## The search for a given minimum direct gap among crystals that contain aluminium

The aim is to identify which of 9 crystals that contain aluminium has a minimum direct gap of 2.7 eV, to within 0.1 eV. The minimum direct gap is calculated with WC in SIESTA, one candidate at a time.

Values of the volume per atom, obtained in earlier calculations, are available for all candidates and are given below.

```
candidate,volume per atom (Å³)
Sc2AlInN4 (P3m1),13.64
Al5AsP4 (Imm2),21.17
La2ScAlO6 (C2/m),11.96
Al3InN4 (Pm-3m),9.76
Al2SiGeO7 (Cm),10.54
Al4In2Sb3As3 (Cm),27.99
Al4AsP3 (Pm),21.31
Al2GaB3N6 (P3m1),8.39
AlIn2N3 (C2/m),11.54
```

For crystals that contain aluminium, previous results suggest that the volume per atom and the minimum direct gap tend to move in opposite directions: those with a larger volume per atom mostly have a smaller minimum direct gap. This serves as a guide in the present search.

As the first candidate, Al5AsP4 is calculated, yielding a minimum direct gap of 1.3 eV.

Since the result falls short of the target, the next candidate is chosen with a smaller volume per atom. This is La2ScAlO6, with a volume per atom of 11.96 Å³, and its calculation yields 4.0 eV.

Since the result exceeds the target, the next candidate is chosen with a larger volume per atom. This is Sc2AlInN4, with a volume per atom of 13.64 Å³, and its calculation yields 1.8 eV.

The search ends here without success. On the basis of the results so far and the rule that directed the search, the wanted crystal would have a volume per atom between 11.96 Å³ and 13.64 Å³. Among the candidates not yet tried, none lies in this interval. The closest value reached was Sc2AlInN4's, 1.8 eV.